I want to find which of the 11 crystals of space group P3m1 that contain phosphorus reaches a mean nearest-neighbour distance of 2.3738 Å, within 0.0100 Å. To answer this I calculate one candidate at a time with PET-MAD-S 1.6+D3(BJ) in UPET.

The table below gives the known mean atomic mass of each candidate.

```
candidate  mean atomic mass (u)
AlInAsP                    61.9
AlBP2                      24.9
Ga7InP8                    53.2
In2PN                      68.7
CuBiPCl                    84.7
In6As5P                    91.2
Al2GaAsP2                  43.4
Al2InBP4                   37.9
AlGaSbP                    62.4
In3SbAsP                   95.4
GaInAsP                    72.6
```

My choice follows a trend from earlier results for crystals of space group P3m1 that contain phosphorus: a higher mean atomic mass mostly means a larger mean nearest-neighbour distance.

1. Starting with In3SbAsP, I obtain a mean nearest-neighbour distance of 2.6154 Å.
2. That is too high, so the next candidate should have a lower mean atomic mass. I chose AlInAsP, whose mean atomic mass is 61.9 u. It gives 2.4659 Å.
3. The straight line through the last two results meets the target near a mean atomic mass of 41.3 u, so I ran Al2GaAsP2, whose mean atomic mass of 43.4 u is the closest left. It gives 2.3704 Å.

That is within tolerance of the target, so this is the crystal the search was for.